The aim is to find the biaxial strain in the (001) plane at which HfSi3O8 (P2) has a minimum direct gap of 4.872 eV within 0.020 eV, using PBE calculations in GPAW. Runs are available only at -1.5, -0.75, 0, +0.75 and +1.5 %.

We begin at 0 % and obtain 4.788 eV.

Since the result lies below the target and the direction of change is not yet known, a second run follows at −0.75 %: 4.862 eV. This meets the target of 4.872 eV within the allowed deviation. No further runs are needed.